For LaLuAl2O6 (I-42m), the strain along [110] under uniaxial stress is sought at which the density equals 7.150 g/cm³ within a tolerance of 0.007 g/cm³. The calculations are done with PBE in the unnamed plane-wave code. The settings for which runs can be made are limited to -2, -1, 0, +1 and +2 %. Values between or beyond these cannot be calculated.

At 0 %, the first calculation yields 7.221 g/cm³. With the value too high, the choice of the next setting follows from physics: stretching a crystal usually lowers its density. The run at +1 % gives 7.186 g/cm³. The straight line through the two most recent results meets the target at roughly +2.0 %. At +2 %, the nearest setting available, the result is 7.152 g/cm³. This result is acceptable within the tolerance, which ends the search.